We look for a crystal with a band gap of 2.9 eV, give or take 0.1 eV, among 10 crystals that contain selenium. Each candidate is calculated in turn with PBE0@PBE in GPAW. The crystal structures had been relaxed with PBEsol before these calculations.

We start from the known mean atomic mass of each candidate, listed here.

```
candidate,mean atomic mass (u)
BeCdSeS (P3m1),58.1
KLiTa2Se6 (R3),88.2
ZnCdSe2 (P-4m2),83.9
Zn6Te5Se (P3m1),92.4
Li2Se (antifluorite),31.0
Mg2SnSe2O2 (Cm),51.0
Ba2InSbSe5 (Cmc2_1),100.7
SiGeSn2Se4S4 (C2),65.2
Mg3Zn6Cd3Se11S (P31m),71.0
Mg3SeS2 (R3),36.0
```

In crystals that contain selenium, as earlier results show, the band gap mostly decreases as the mean atomic mass becomes higher. This served as our guide in the search. First we calculate ZnCdSe2 and obtain 2.5 eV. The result is below the target. We therefore pick SiGeSn2Se4S4, whose mean atomic mass is lower at 65.2 u, and obtain 3.2 eV. A linear estimate from the last two results gives a mean atomic mass of about 73.2 u. The closest remaining candidate is Mg3Zn6Cd3Se11S, at 71.0 u. It gives 2.7 eV. The search is stopped at this point. Taken together, the results and the search rule place the mean atomic mass of the wanted crystal between 65.2 u and 71.0 u, with 2.9 eV as the aim. No untried candidate has a mean atomic mass inside that interval. The nearest value we obtained was 2.7 eV, for Mg3Zn6Cd3Se11S.